Which crystal, of 14 crystals of four elements, reaches a formation energy of −0.63 eV/atom, within 0.10 eV/atom? Candidates are calculated singly with r2SCAN in VASP. The table lists the volume per atom of each candidate, taken from earlier calculations.

| candidate | volume per atom (Å³) |
|---|---|
| ZrHf2TiO8 (I-42m) | 10.888 |
| TaNbVN3 (P3m1) | 10.138 |
| BaPbPI (Pmm2) | 47.934 |
| MgAl2AgAu2 (P-3m1) | 16.745 |
| ZnCd2HgS4 (Pm) | 24.033 |
| BaTa2PbO6 (P4/mmm) | 13.556 |
| Hf2Ti2C3N (R-3m) | 11.142 |
| K2NbSbO6 (Fm-3m) | 12.761 |
| MgZrNi2Sb2 (R3m) | 18.702 |
| CdAg2SiTe4 (I-4) | 31.581 |
| NbAlCuRu (Pmmm) | 14.484 |
| LaCN2F (Cmcm) | 13.235 |
| Y3Sc2AlN6 (P3m1) | 12.511 |
| LuGe3H3O6 (R3m) | 14.482 |

Earlier results for crystals of four elements suggest that a larger volume per atom usually comes with a higher formation energy. The search uses this. CdAg2SiTe4 comes first. Its formation energy is −0.23 eV/atom. Above the target. ZnCd2HgS4 has a smaller volume per atom, 24.033 Å³, and gives −0.67 eV/atom. A match. Search finished after two runs.